Calculations with r2SCAN in VASP were used to find at which thickness of a film with (11-20) faces the minimum direct gap of Zn4TeS3 (P3m1) came to 2.544 eV, within 0.030 eV. Before these calculations, all structures were relaxed with PBEsol. Only 3.9, 5.9, 7.8 and 9.8 Å were available as settings for the runs.

The starting point was 5.9 Å, where the value came out as 2.605 eV. The value was above the target. With only one run the direction was unknown, so a second run followed at 9.8 Å, giving 2.207 eV. Since the results at 5.9 Å and 9.8 Å were on either side of the target, 7.8 Å was tried next and gave 2.536 eV. Since this lay within the tolerance, the search was complete.